PtSeS (single layer): setting the band gap by way of the share of Se replaced by Te

The question here is at which share of Se replaced by Te the band gap of PtSeS (single layer) reaches 1.09 eV, within 0.03 eV, and we answer it with PBEsol calculations in GPAW 26.7.0. Keep in mind, though, that runs are possible at 0, 25, 50, 75 and 100 % and nowhere in between.

Our opening run at 0 % yields 1.50 eV.

The first run lay at the limit of the available settings, and its value is too high. Of the settings left, 50 % is taken next. The result is 1.11 eV. So 50 % is the setting we were after, with 1.11 eV against a target of 1.09 eV. That took two runs.